Which of 10 crystals of space group R3m has a minimum direct gap of 1.1 eV, within 0.1 eV? The minimum direct gap is calculated with r2SCAN+rVV10 in VASP, one candidate at a time. The table below gives the volume per atom of every candidate. These values come from earlier calculations.

| candidate | volume per atom (Å³) |
|---|---|
| VBiC2 | 17.2 |
| MoTe2 | 25.9 |
| SiPbTeC | 26.6 |
| TaBiC2 | 19.2 |
| BiSbTe3 | 34.0 |
| Sc2TeSe2 | 25.9 |
| HfSeS | 23.6 |
| NbBiC2 | 19.3 |
| PbZrO3 | 14.6 |
| Ga2TeSe | 27.5 |

The choice follows a trend seen in earlier results for crystals of space group R3m. Those with a larger volume per atom mostly have a smaller minimum direct gap.

1. For HfSeS, the first candidate, the minimum direct gap is 1.3 eV.
2. This lies above the target. We therefore try MoTe2, whose volume per atom is larger, at 25.9 Å³. Its result is 1.1 eV.

This crystal meets the target of 1.1 eV. No more candidates need testing.